## Search among crystals of space group R3 that contain nitrogen for a target minimum direct gap

Which of 14 crystals of space group R3 that contain nitrogen has a minimum direct gap of 3.8 eV, within 0.1 eV? The minimum direct gap is calculated with HSE06@PBE in GPAW 26.7.0, one candidate at a time. These calculations use geometries relaxed earlier with r2SCAN.

Known mean atomic mass for all candidates:

```
candidate,mean atomic mass (u)
Zr3Ge3N8,43.12
Si3Sn3N8,39.46
Zr3Si3N8,33.57
Zr3Sn3N8,52.99
In5BN6,55.75
Mg2Ge2N3Cl3,34.22
Hg2Ge2N3Cl3,69.48
AlGa5N6,38.30
Al2Ga3InN6,38.50
Hf3Si3N8,52.27
Ga2InN3,49.38
Al5BN6,19.15
Cd2Ge2N3Cl3,51.85
Zn2Ge2N3Cl3,42.44
```

For crystals of space group R3 that contain nitrogen, a higher mean atomic mass has mostly gone with a smaller minimum direct gap in earlier results. This guides the choice here. For In5BN6, taken first, the calculated minimum direct gap is 1.1 eV. Result below target. Next candidate Zr3Si3N8, whose mean atomic mass of 33.57 u is lower. It gives 3.8 eV. Match found: this is the crystal that was looked for. Search closed.